Screening of crystals that contain boron for a target value of density

A crystal with a density of 4.887 g/cm³, within a tolerance of 0.100 g/cm³, is sought among 8 crystals that contain boron. Calculations are performed one crystal at a time, with optB88-vdW in CP2K 2026.2.

The mean atomic mass is known for all candidates, as shown in the table.

```json
[
  {"candidate": "Ga5BP2N4", "structure": "P3m1", "mean atomic mass (u)": 40},
  {"candidate": "Ga5BAs2N4", "structure": "P3m1", "mean atomic mass (u)": 47},
  {"candidate": "Al3BAs2P2", "structure": "P3m1", "mean atomic mass (u)": 38},
  {"candidate": "Sc2GaB3N6", "structure": "Cm", "mean atomic mass (u)": 23},
  {"candidate": "Ga5BSb2N4", "structure": "P3m1", "mean atomic mass (u)": 55},
  {"candidate": "GaBSb2", "structure": "P-4m2", "mean atomic mass (u)": 81},
  {"candidate": "B2PN", "structure": "R3m", "mean atomic mass (u)": 17},
  {"candidate": "BP", "structure": "wurtzite", "mean atomic mass (u)": 21}
]
```

In earlier results for crystals that contain boron, the mean atomic mass and the density mostly rise together: a higher mean atomic mass goes with a higher density. This trend is used in selecting the next candidate.

1. Starting with B2PN, a value of 3.103 g/cm³ was obtained.
2. Being below the target, the result points to a higher mean atomic mass. For Ga5BSb2N4 (mean atomic mass 55 u), the calculation gave 5.691 g/cm³.
3. A linear estimate from the last two points places the target near a mean atomic mass of 43 u. The closest remaining candidate is Ga5BP2N4, at 40 u, which yielded 4.954 g/cm³.

This crystal reproduces 4.887 g/cm³ within the tolerance and is therefore the one that was looked for.